## Lattice parameter c of TiSiO4 (I4_1md) as a function of pressure

The aim is to find the pressure at which the lattice parameter c of TiSiO4 (I4_1md) reaches 5.727 Å, within 0.001 Å. This is determined by calculations with rigid-ion Morse in LAMMPS. The admissible settings for a run are limited to 0, 1.5, 3, 4.5 and 6 GPa.

The first run, at 6 GPa, gives 5.721 Å. At this stage the result was too low. It is known that pressure usually shortens the lattice parameters. Accordingly, the search moved to 4.5 GPa, where the calculated value was 5.727 Å. As this is within the tolerance of the target value, no further runs were made. The search required two runs.